# Data on Mg4Ta2O9 (P-3c1): volume per atom versus biaxial strain in the (11-20) plane

Calculations with r2SCAN in VASP were used to determine at which biaxial strain in the (11-20) plane the volume per atom of Mg4Ta2O9 (P-3c1) comes to 10.72 Å³, within 0.03 Å³. Runs are available at -1.5, 0, +1.5 and +3 % and at no other settings, which means the setting in question can only be one of these.

Starting at -1.5 %, the calculation gives 10.54 Å³. It is known that stretching a crystal usually gives it more volume. With the current value too low, this pointed the search toward 0 %, and the run there gave 10.74 Å³. That is close enough to 10.72 Å³ to fall within the tolerance, and no further runs were needed. An interpolation between the runs places the exact value of 10.72 Å³ at roughly -0.15 %.